Search over biaxial strain in the (001) plane for a set volume per atom of NiCu4PdSn2 (Pmm2)

Target: a volume per atom of 14.202 Å³ for NiCu4PdSn2 (Pmm2), within 0.002 Å³. To get there, the biaxial strain in the (001) plane is changed and each run is calculated in CP2K with PBEsol. The available settings are -3, -2, -1 and 0 %, and no others can be run.

At 0 % the result is 14.355 Å³. Current value too high. As stretching a crystal usually gives it more volume, −1 % is the setting to try now. It gives 14.268 Å³. Drawing a straight line through the two latest results points to roughly −1.8 %. At −2 %, the nearest setting, the value is 14.206 Å³. Right direction, too short a step. The next run at −3 % gives 14.201 Å³. That meets the target: −3 %, with 14.201 Å³, after four runs.

Each run from the steps above appears here in sequence.

| strain (%) | volume per atom (Å³) |
|---|---|
| 0 | 14.355 |
| −1 | 14.268 |
| −2 | 14.206 |
| −3 | 14.201 |